Task: among 11 crystals with the Heusler structure, find one with a phonon-limited resistivity at 300 K of 9.89 μΩ cm to within 0.70 μΩ cm. Candidates are calculated one after another with PBEsol in ABINIT.

Each candidate's Fermi velocity is known from previous calculations and listed below.

| candidate | mean Fermi velocity (×10⁵ m/s) |
|---|---|
| Ti2RuMo | 4.84 |
| Al2NiCu | 10.22 |
| TaW2Mo | 7.86 |
| Al2NiRu | 4.48 |
| TiAlRu2 | 3.38 |
| Al2RhRu | 7.82 |
| Al2NiPt | 7.99 |
| TaNbW2 | 7.06 |
| MgScCu2 | 5.11 |
| TaNb2W | 6.31 |
| Ti2AlMo | 3.17 |

Earlier work on crystals with the Heusler structure suggests a rule of thumb: where the Fermi velocity is higher, the phonon-limited resistivity at 300 K is mostly lower. We follow it here. Starting with TaNb2W: 9.12 μΩ cm. That falls short. Trying a lower Fermi velocity with Ti2RuMo (4.84 ×10⁵ m/s) gives 10.07 μΩ cm. This is the crystal we were looking for, found after two runs.